Goal: find a crystal among 9 crystals of space group P-4m2 that contain germanium with a lattice parameter a of 4.13 Å ± 0.02 Å. Each candidate gets its own LAK run in VASP.

The mean atomic mass is already known for each candidate:

```
candidate,mean atomic mass (u)
SiGe2Pb,95
SiGe2C,46
HfSiGe2,88
SiGe3,61
GeSn2C,81
SiGeSn2,85
Si7Ge8Sn,56
NiPd2PtGe2,102
GeSnC2,54
```

Guide for the choice: in earlier results for crystals of space group P-4m2 that contain germanium, those with a higher mean atomic mass mostly also have a larger lattice parameter a.

SiGe2Pb goes first and comes out at 4.22 Å. Too high. Going to a lower mean atomic mass, I picked HfSiGe2 (88 u), which gives 4.13 Å. This crystal fits the target of 4.13 Å. The search ends here.